Screening crystals that contain carbon for a target density

Target: a density of 15.15 g/cm³, within 0.50 g/cm³, among 16 crystals that contain carbon. Each candidate is calculated in turn with PBE in GPAW. Each candidate's mean atomic mass is already available, as listed below.

| candidate | mean atomic mass (u) |
|---|---|
| WMoSiC (Pmm2) | 80 |
| Mn3SnC (Pm-3m) | 59 |
| Ta2C (CdI2 type) | 125 |
| YFeNi4C8 (F-43m) | 34 |
| NbVC2 (P4/mmm) | 42 |
| Ta4Nb4P7C (Imm2) | 83 |
| TaW2CN2 (Amm2) | 98 |
| TaNbC2 (Cm) | 74 |
| MoSi2C3 (Imm2) | 31 |
| CaCO3 (R-3c) | 20 |
| ZrHfNb3CN4 (Imm2) | 62 |
| Zr4AlGeC2 (P-6m2) | 61 |
| Li3HgB4C4 (P2/m) | 26 |
| SiC (P-6m2) | 20 |
| NbVCN (P-6m2) | 42 |
| WMo2C3 (R32) | 69 |

The choice is guided by earlier results for crystals that contain carbon: where the mean atomic mass is higher, the density is mostly higher as well.

1. First, CaCO3 is calculated: 2.62 g/cm³.
2. The value is below the target. A candidate with a higher mean atomic mass, Ta2C at 125 u, gives 14.80 g/cm³.

The target of 15.15 g/cm³ is met by Ta2C, at 14.80 g/cm³, after two runs.